Calculations with PBEsol in GPAW are used to determine the biaxial strain in the (100) plane at which the band gap of Cs2ZnCdO3 (Pc) equals 0.78 eV, within a tolerance of 0.01 eV. Calculations can be carried out only at the following settings: 0, +1, +2 and +3 %.

A first calculation is made at 0 %. The result is 0.87 eV.

An initial value above the target, obtained at the limit of the range, left settings on only one side to try. Next was +1 %: 0.82 eV.

A linear estimate from the last two runs places the target near +1.8 %. We therefore run at +2 %, the closest setting available, and obtain 0.78 eV.

Since this is within the tolerance, the search is complete.

For reference, the following table summarises every run in the sequence in which it was performed.

| strain (%) | band gap (eV) |
|---|---|
| 0 | 0.87 |
| 1 | 0.82 |
| 2 | 0.78 |